**Locating a target substitution energy within cadmium-doped crystals**

Target: substitution energy of 5.314 eV, tolerance 0.300 eV. Candidates: 12 cadmium-doped crystals. Method: r2SCAN. Program: the unnamed code. Calculations are made one candidate at a time.

Values of distance to the site's neighbours for all candidates are available from earlier calculations and are given in the table.

| candidate | crystal structure | defect | mean distance to neighbours (Å) |
|---|---|---|---|
| AlIn3N4 | P-43m | Cd-doped, cell of 32 atoms | 2.2429 |
| CaYMg4 | F-43m | Cd-doped, cell of 24 atoms | 3.0144 |
| Ti2Al2NiCu2Ir | P-4m2 | Cd-doped, cell of 32 atoms | 2.6721 |
| SrTiO3 | I4/mcm | Cd-doped, cell of 40 atoms | 2.1299 |
| Ga2S3 | P6_1 | Cd-doped, cell of 30 atoms | 2.5301 |
| Al12CuRu | Amm2 | Cd-doped, cell of 56 atoms | 2.9194 |
| AlGa2InO6 | R3 | Cd-doped, cell of 40 atoms | 2.1921 |
| CaF2 | fluorite | Cd-doped, cell of 48 atoms | 2.3460 |
| Co | fcc | Cd-doped, cell of 27 atoms | 2.5817 |
| GaAl3N4 | Pm | Cd-doped, cell of 32 atoms | 2.1824 |
| SrAuSi3 | I4mm | Cd-doped, +0.75% biaxial strain in the (001) plane, cell of 45 atoms | 2.6489 |
| NaIn2TlC2 | P-6m2 | Cd-doped, cell of 24 atoms | 3.6349 |

In earlier results for cadmium-doped crystals, crystals with a larger distance to the site's neighbours mostly had a lower substitution energy, and this is used to direct the search. Candidate 1: Cd-doped CaYMg4. Calculated substitution energy: -0.512 eV. The value is too low. Cd-doped AlIn3N4, with its smaller distance to the site's neighbours of 2.2429 Å, is calculated next and yields 5.144 eV. The result agrees with the target of 5.314 eV within the tolerance. This crystal is therefore the one sought, found after two runs.